The aim of this series of runs is to find the share of In replaced by Sc at which the mean nearest-neighbour distance of InAlN2 (P3m1) reaches 1.9739 Å, within 0.0020 Å. Each run is a PBE calculation in the unnamed code. The settings available for runs are 0, 33.3, 66.7 and 100 %, and each run uses exactly one of them.

Starting at 66.7 %, the value obtained is 1.9784 Å. The value is above the target. Since one run alone does not tell in which direction to go, a second one follows at 33.3 %, giving 1.9874 Å. The last step went the wrong way, so the next run is made on the other side, at 100 %, and gives 1.9687 Å. No setting met the tolerance. 66.7 % and 100 % are neighbouring settings whose results lie on either side of the target of 1.9739 Å, but neither comes close enough. The closer of the two is 66.7 %, with 1.9784 Å, and a straight line between the two results reaches the target at about 82 %.